For Al3GaIn2P6 (P-4m2), we seek the biaxial strain in the (110) plane at which the volume per atom comes to 21.4 Å³ within 0.1 Å³, using r2SCAN calculations in the unnamed code. Calculations are available only at -3, -2, -1 and 0 %, so the answer must be chosen from these settings.

At 0 %, the starting point, the result is 22.1 Å³. Because stretching a crystal usually gives it more volume, a value that is too high calls for a move to -2 %. That setting gives 21.6 Å³. A straight line through the last two runs reaches the target near -2.8 %. The nearest available setting, -3 %, gives 21.4 Å³. The target of 21.4 Å³ is thereby reached within the tolerance, after three runs in total.